## The mean nearest-neighbour distance of crystals that contain zirconium and a search for a target value

There are 12 crystals that contain zirconium to choose from. The aim is a mean nearest-neighbour distance of 2.5741 Å, within 0.0300 Å. Candidates are calculated one after the other with LDA in CP2K 2026.2.

For every candidate, the mean atomic mass is known beforehand. The following table gives it.

| candidate | structure | mean atomic mass (u) |
|---|---|---|
| ZrSnS4 | P2/m | 56.4 |
| ZrBrN | Pmmn | 61.7 |
| Zr2CN | Pnnm | 52.1 |
| ZrTiS6 | Pm | 41.4 |
| Zr3GeO8 | I-42m | 39.5 |
| ZrZn2 | cubic Laves | 74.0 |
| Zr2Ni | I4/mcm | 80.4 |
| ZrCu | P4/nmm | 77.4 |
| ZrS | rock salt | 61.6 |
| ZrSnSe2S2 | P2/m | 72.0 |
| Zr3Si2GeN8 | Pm | 36.8 |
| Zr2CO | Fd-3m | 52.6 |

Earlier results for crystals that contain zirconium help here. In them, mean atomic mass and mean nearest-neighbour distance mostly increase together. The choice of candidate follows from this.

The search begins with ZrZn2, which gives 2.6949 Å. This is above the target. A lower mean atomic mass should help. ZrSnSe2S2 has a mean atomic mass of 72.0 u, and its result is 2.5915 Å. The value meets the target of 2.5741 Å. The search ends with this crystal.